# The band gap of crystals that contain aluminium and the choice of a candidate

Among 16 crystals that contain aluminium, a crystal is sought whose band gap is 0.600 eV, within 0.100 eV. Each candidate is calculated in turn with PBE, using CP2K. The structures used were those relaxed previously with r2SCAN, a separate method. Each candidate's mean atomic mass is known beforehand and given in the table.

```
candidate,structure,mean atomic mass (u)
NaAlPt3,P6/mmm,127.04
AlGa2Sb3,P3m1,88.62
AlIn2As3,I-4m2,80.23
GaAlSb2,Cm,85.06
TaNbAl2O8,Cmmm,37.98
ScAlGa2O6,Cm,30.74
SrTiAl2O6,P4/mmm,28.54
NbAlO4,P-4m2,30.65
Al2InBN4,P3m1,29.45
Al3Ga3Sb2As4,Cm,69.44
HfAlWC,P-6m2,100.33
ZrHfAl4O10,Amm2,33.60
AlGa3Sb2As2,Pmm2,78.69
Sc8Al2GaInN12,P-1,31.93
BaMg3Nb2Al2O12,I4mm,32.10
AlCu3Ag3Sn,Pm,82.49
```

Within crystals that contain aluminium, earlier data show that crystals with a higher mean atomic mass mostly have a smaller band gap. This is used to direct the search.

The search begins with TaNbAl2O8. Its band gap is calculated as 1.532 eV.

The result exceeds the target, so the search turns to a higher mean atomic mass. With Al3Ga3Sb2As4, whose mean atomic mass is 69.44 u, the value is 0.627 eV.

This lies within the tolerance of the target, and the crystal is the one looked for. The search ends after two runs.